The question is at which pressure the volume per atom of Sb2Te3 (R-3m) reaches 27.5 Å³, within 0.2 Å³. We answer it with PBE+D3(BJ) calculations in VASP 6.6.1. Only the settings 0, 2, 4, 6 and 8 GPa can be used here, so any value in between has to be judged from these runs.

Starting at 0 GPa, we obtain 31.4 Å³. At this point the result is too high. It is known that pressure lowers the volume per atom. Following that, the next run uses 4 GPa, and the value there is 29.2 Å³. A straight line through the last two runs reaches the target at about 7.1 GPa. The nearest available setting is 8 GPa, which gives 27.5 Å³. The target is met at 8 GPa, with 27.5 Å³.